The aim is to find, among 10 crystals with the Heusler structure that contain germanium, a crystal whose Fermi velocity is 2.51 ×10⁵ m/s to within 0.20 ×10⁵ m/s. Each candidate is calculated in turn with PBE using CP2K 2026.2. Earlier calculations already give the volume per atom for every candidate, as listed here:

```
candidate  volume per atom (Å³)
Co2PtGe                    13.2
MnCo2Ge                    11.8
IrWGe2                     15.0
FeCo2Ge                    11.9
LiPd2Ge                    14.3
RuWGe2                     14.9
PtWGe2                     15.5
Co2NiGe                    11.5
LiIn2Ge                    22.8
Co2PdGe                    13.0
```

The choice of candidates is guided by earlier results for crystals with the Heusler structure that contain germanium, in which a larger volume per atom has mostly gone together with a higher Fermi velocity.

Starting with FeCo2Ge, the calculation gives 3.78 ×10⁵ m/s.

The result is too high, so a crystal whose volume per atom is smaller comes next. That is Co2NiGe (11.5 Å³), which gives 2.57 ×10⁵ m/s.

This crystal fits the requirement, so no further candidates need to be checked.